The question is which of 10 crystals of three elements has a band gap of 2.259 eV, within 0.100 eV. The band gap is calculated with optB88-vdW in VASP 6.6.1, one candidate at a time. The underlying structures are those obtained from an earlier relaxation with r2SCAN+D3(BJ). The table below gives the known mean atomic mass of every candidate.

| candidate | mean atomic mass (u) |
|---|---|
| HfPtSe4 (P2/m) | 115 |
| ZnSi2H6 (P2_1/c) | 14 |
| H3SeC4 (P2_1/c) | 16 |
| H3C3S (P2_1/c) | 10 |
| H3C4O (P2_1/c) | 8 |
| W2Se3S (P-6m2) | 106 |
| PtTeSe (P-3m1) | 134 |
| MgCu2F12 (P-4m2) | 25 |
| NbMoS4 (Cm) | 53 |
| W2Se3S (C2/m) | 106 |

For crystals of three elements, earlier calculations indicate that the band gap is mostly smaller where the mean atomic mass is higher. The search made use of this.

Starting with W2Se3S (C2/m), the calculation gives a band gap of 0.919 eV. As the value is below the target, NbMoS4 is chosen next for its lower mean atomic mass of 53 u, and it gives 0.000 eV. The value for NbMoS4 departs from the expected trend, and the mean atomic mass is therefore not all that counts. Since the value falls short of the target, the next candidate is H3C4O, whose mean atomic mass is lower at 8 u. Its result is 2.758 eV. A straight line through the last two results puts the target at a mean atomic mass of about 16 u. Of the remaining candidates, H3SeC4 comes closest with 16 u, and it gives 2.287 eV. This crystal is therefore the one that was sought, and the search ended there.